The question here is which of 13 crystals that contain nitrogen has a minimum direct gap of 5.5 eV, within 0.1 eV. The minimum direct gap is calculated with PBE0@PBE in GPAW, one candidate at a time. Before these calculations, the structures had been relaxed with PBEsol. The mean atomic mass of each candidate is already known and is listed below.

| candidate | mean atomic mass (u) |
|---|---|
| YAl2Ga4InN8 (Pm) | 40.54 |
| SnC5N8 (I-4) | 20.77 |
| Ge2CN4 (Aea2) | 30.47 |
| MgGeN2 (P3m1) | 31.24 |
| AlB3N4 (P-4m2) | 14.43 |
| AlIn3N4 (P3m1) | 53.43 |
| AlGaIn2N4 (I-4) | 47.80 |
| Al2InN3 (Cmc2_1) | 35.13 |
| AlGaB2N4 (P3m1) | 21.79 |
| MgGeN2 (R3m) | 31.24 |
| AlIn2N3 (P6_3mc) | 49.77 |
| Sn3N4 (Fd-3m) | 58.88 |
| Al3Ga5N8 (Cm) | 33.85 |

For crystals that contain nitrogen, earlier results suggest that the mean atomic mass and the minimum direct gap mostly move in opposite directions: a higher mean atomic mass tends to mean a smaller minimum direct gap. I chose the candidates with this in mind.

1. The first candidate was SnC5N8, with a minimum direct gap of 2.9 eV.
2. Too low, so the search moved to a lower mean atomic mass. The next candidate, AlB3N4 with 14.43 u, gave 5.5 eV.

That matches the target of 5.5 eV within the tolerance, so this is the crystal I was looking for. It took two runs to find it.